Matching a target strain normal to the plane in Ti3CN2 (Immm) by varying the biaxial strain in the (010) plane

The task is set for Ti3CN2 (Immm). At which biaxial strain in the (010) plane does its strain normal to the plane come to −1.9 %, within 0.2 %? Calculations with GFN1-xTB in tblite 0.8.0 are used to answer this. Runs are possible only at -2.4, -1.2, +1.2 and +2.4 %.

The search is started at −1.2 %. The result is 1.0 %. +1.2 % is chosen next. The reason is that the current value is too high and a crystal that is stretched in a plane usually gets thinner across it. The run at +1.2 % gives −1.0 %.

A straight line through the last two runs reaches the target at about +2.3 %. The nearest available setting is +2.4 %. It gives −1.9 %. With this, the tolerance is met after three runs. No further runs are made.